### Crystals of space group P3m1: picking a crystal with the desired elastic constant C44

The question is which of these 11 crystals of space group P3m1 has an elastic constant C44 of 20.1 GPa, within 3.0 GPa. The elastic constant C44 is calculated with MACE-MPA-0 in MACE 0.3.16, one candidate at a time. Earlier calculations give the mean nearest-neighbour distance for every candidate, listed below.

```
candidate	mean nearest-neighbour distance (Å)
ZrHfWN3	2.2166
InAgAu3	2.7888
Hg6SeS5	2.6082
PdIrRuSi6	2.4541
AlInSbN	2.1742
Si6GeSn2C7	1.9795
Zn2BeHgS4	2.2912
AlIn2As2P	2.5349
Nb4MoCN4	2.2132
MgHg3S3O	2.3823
TaW5N6	1.9937
```

For crystals of space group P3m1, earlier results link a larger mean nearest-neighbour distance to a lower elastic constant C44 in most cases. This is used to pick the next candidate.

I started with Nb4MoCN4 and got an elastic constant C44 of 96.4 GPa. The last result lies above the target. Going to a larger mean nearest-neighbour distance, the choice is Hg6SeS5 with 2.6082 Å, giving 12.2 GPa. From the last two results, the linear estimate is a mean nearest-neighbour distance of about 2.5711 Å. Among those left, AlIn2As2P is nearest with 2.5349 Å. It gives 22.1 GPa. This is close enough to 20.1 GPa, and the search ends here after three runs.